Calculations with PBE in CP2K 2026.2 are used to find at which shear strain between [0001] and [1-100] the mean nearest-neighbour distance of ScInN2 (R-3m) equals 2.2590 Å, within 0.0020 Å. Calculations are available only at 0, +1.8, +3.6 and +5.4 %.

At 0 %, the first calculation gives 2.2895 Å. The search began at the end of the range of settings, where the result came out too high. This leaves settings on one side only. With +1.8 % the calculation gives 2.2738 Å. The last two runs, joined by a straight line, point to about +3.5 %. The nearest setting on offer is +3.6 %. It gives 2.2581 Å. The target is reached within the tolerance, and the search finishes here.